Which biaxial strain in the (0001) plane gives Si3C (P3m1) the strain normal to the plane we want?

At which biaxial strain in the (0001) plane does the strain normal to the plane of Si3C (P3m1) reach 0.45 %, within 0.04 %? I answer this with r2SCAN calculations in VASP. Keep in mind that the calculations cover just -1, -0.5, +0.5 and +1 %. Values in between were not computed.

Starting at +0.5 %, I obtain −0.21 %. The value so far is too low. Since a crystal that is stretched in a plane usually gets thinner across it, I know which side to search on, and I try −0.5 % next. It gives 0.22 %. I fit a straight line to the last two runs and read off about −1.03 %. The run at −1 %, the nearest available setting, gives 0.42 %. That is within the tolerance, which ends the search.